### The density of crystals of space group R3c that contain sulfur: a targeted search

Which of 11 crystals of space group R3c that contain sulfur has a density of 5.3 g/cm³, within 0.1 g/cm³? The candidates are calculated one by one with MACE-MPA-0 in MACE 0.3.16. The following table gives the mean atomic mass of every candidate, which is known in advance.

```
candidate  mean atomic mass (u)
ZnSiS3                    37.93
NbAgS3                    59.39
LiTaS3                    56.81
AlBiS3                    66.43
GaInS3                    56.14
AlInS3                    47.60
VAgS3                     51.00
Ag3AsS3                   70.67
Li3BiS3                   46.57
TaAgS3                    77.00
LiNbS3                    39.21
```

Within crystals of space group R3c that contain sulfur, earlier results show a higher density mostly accompanying a higher mean atomic mass, which guides the selection.

A first calculation for Li3BiS3 yields 3.8 g/cm³. With the value too low, AlBiS3 is chosen next for its higher mean atomic mass of 66.43 u. Its result is 5.0 g/cm³. A straight line through the last two results puts the target at a mean atomic mass of about 71.40 u. Of those left, Ag3AsS3 comes nearest (70.67 u), and it gives 5.3 g/cm³. This crystal is therefore the one sought, and the search ends.